Search for a target minimum optical phonon frequency among crystals of space group Fm-3m

A crystal with a minimum optical phonon frequency of 67 cm⁻¹ within 3 cm⁻¹ is sought among 10 crystals of space group Fm-3m. The calculations, performed one candidate at a time, employ GFN1-xTB in tblite 0.8.0.

The bulk modulus of each candidate, known from earlier calculations, is listed below.

| candidate | bulk modulus (GPa) |
|---|---|
| Rh7W | 213.40 |
| Rh7Sn | 212.70 |
| TiIr7 | 192.15 |
| TiRh7 | 181.42 |
| ZnAg6Cl8 | 55.28 |
| Pt7Sn | 205.56 |
| Ir7Sb | 216.66 |
| CdAg6Cl8 | 55.46 |
| AlPd7 | 140.66 |
| MgAg6Cl8 | 56.41 |

Among crystals of space group Fm-3m, previous calculations indicate that a higher bulk modulus generally accompanies a higher minimum optical phonon frequency, and the selection is made accordingly.

1. We begin with TiRh7, for which the minimum optical phonon frequency comes out as 104 cm⁻¹.
2. The value lies above the target. The next candidate, MgAg6Cl8, has a lower bulk modulus of 56.41 GPa and gives 23 cm⁻¹.
3. A linear estimate from the two most recent results suggests a bulk modulus of approximately 124.32 GPa. The nearest remaining candidate is AlPd7, with 140.66 GPa, which yields 66 cm⁻¹.

Accordingly, this is the crystal in question, and the search ends here.